Out of 15 crystals of space group R-3m, I looked for one with an effective hole mass of 2.021 mₑ, within 0.080 mₑ. Each candidate was calculated in turn using r2SCAN+rVV10 in VASP.

The following table shows the band gap of each candidate, which was obtained in earlier calculations.

```
candidate	band gap (eV)
NaTlO2	1.040
Pb4Sb2Te2S5	0.431
LiYSe2	1.900
B	1.574
SnPbBr4	2.349
LiAgCl2	3.060
As2Te2Se	0.584
NaCuI2	1.880
Al4C3	1.667
ScInN2	2.251
NaN3	4.365
ScAlN2	1.131
AlSiTe	1.143
NiCl2	2.133
SnPbCl4	2.456
```

For crystals of space group R-3m, earlier results suggest that a larger band gap usually goes with a larger effective hole mass. This trend helped to decide which candidate to try next.

1. The search started with NiCl2, giving an effective hole mass of 1.178 mₑ.
2. As this is too low, a crystal with a larger band gap was needed, and LiAgCl2, at 3.060 eV, gives 1.028 mₑ.
3. Contrary to the rule of thumb, LiAgCl2 is further from the target, so other factors besides the band gap must play a part. The search continues. Since the result is too low, I moved to NaN3, whose band gap is larger at 4.365 eV, and this gives 2.054 mₑ.

This is within the tolerance, so this crystal is the one that was being looked for.